# The biaxial strain in the (010) plane at which Al5CoCu (Cm) reaches a chosen mean nearest-neighbour distance

At which biaxial strain in the (010) plane does the mean nearest-neighbour distance of Al5CoCu (Cm) reach 2.5404 Å, within 0.0005 Å? To answer this I ran calculations with PET-OMat-S in UPET. Runs are possible only at the following settings: -1, -0.5, 0, +0.5 and +1 %.

The calculation at 0 %, the first of the series, gave 2.5464 Å.

It is known that stretching a crystal usually moves its atoms apart. As the value was too high, the next run used -1 %, and the result was 2.5403 Å.

As this is within the tolerance, no further runs were needed. The search took two runs in total.